Calculations with PBE in the unnamed code are used, one candidate at a time, to find which of 10 crystals of space group P6/mmm has a density of 11.23 g/cm³ to within 0.30 g/cm³. Listed below is the mean atomic mass of each candidate, which is already known.

| candidate | mean atomic mass (u) |
|---|---|
| GeAs5 | 74.54 |
| LiPb2 | 140.45 |
| CsTa2 | 164.94 |
| TiSi2 | 34.68 |
| Al3Cl | 29.10 |
| B7P | 13.33 |
| TiC3 | 20.98 |
| Ti2PtTe2 | 109.20 |
| Cu5Mo | 68.95 |
| TaAu2Mo2 | 153.36 |

Within crystals of space group P6/mmm, earlier results show that the density is mostly higher where the mean atomic mass is higher. This tendency guides the selection.

1. The first candidate is GeAs5, with a density of 3.74 g/cm³.
2. Since the value is too low, a crystal with a higher mean atomic mass is chosen next. This is CsTa2, with 164.94 u, and it gives 11.27 g/cm³.

Here the tolerance is met, and this crystal is the one that was looked for.